For NiRuGe2 (P2_1), the biaxial strain in the (010) plane giving a density of 9.09 g/cm³ within 0.01 g/cm³ is located by calculations with SevenNet-0 in SevenNet. Runs can be performed at -3, -1.5, 0, +1.5 and +3 %, and at no other setting.

Run 1 is made at +3 % and gives 8.96 g/cm³.

It is known that stretching a crystal usually lowers its density. As the value was too low, the search moved to +1.5 %, and the result was 9.03 g/cm³.

A straight line through the last two runs reaches the target at about +0.2 %. The nearest available setting is 0 %, which gives 9.06 g/cm³.

A linear estimate based on the last two runs points to about −1.5 %, and the nearest available setting, −1.5 %, yields 9.09 g/cm³.

This meets the target within the tolerance. In total, four runs were needed.